# A lattice parameter a to order: choosing from crystals with the spinel structure

My aim was a crystal with a lattice parameter a of 8.32 Å, within 0.10 Å, chosen from 9 crystals with the spinel structure. I calculated each candidate's lattice parameter a in turn with r2SCAN in VASP. Each candidate's mean atomic mass was available before the search:

```json
[
  {"candidate": "La2CdS4", "mean atomic mass (u)": 74},
  {"candidate": "Co2PdS4", "mean atomic mass (u)": 50},
  {"candidate": "Cr2FeO4", "mean atomic mass (u)": 32},
  {"candidate": "Cr2HgS4", "mean atomic mass (u)": 62},
  {"candidate": "TiNi2O4", "mean atomic mass (u)": 33},
  {"candidate": "MgNi2O4", "mean atomic mass (u)": 29},
  {"candidate": "CaCo2S4", "mean atomic mass (u)": 41},
  {"candidate": "Sc2CdS4", "mean atomic mass (u)": 47},
  {"candidate": "Y2CdS4", "mean atomic mass (u)": 60}
]
```

Among crystals with the spinel structure, earlier results suggest that a higher mean atomic mass mostly goes with a larger lattice parameter a. That gave me a way to choose.

I started with Sc2CdS4, which gives 10.79 Å.

That is too high, so next comes a crystal with a lower mean atomic mass: MgNi2O4, with 29 u. It gives 8.20 Å.

Fitting a straight line to the last two results suggests a mean atomic mass of about 30 u. The nearest remaining candidate, Cr2FeO4 with 32 u, gives 8.36 Å.

This is the crystal I was looking for, and the search ends after three runs.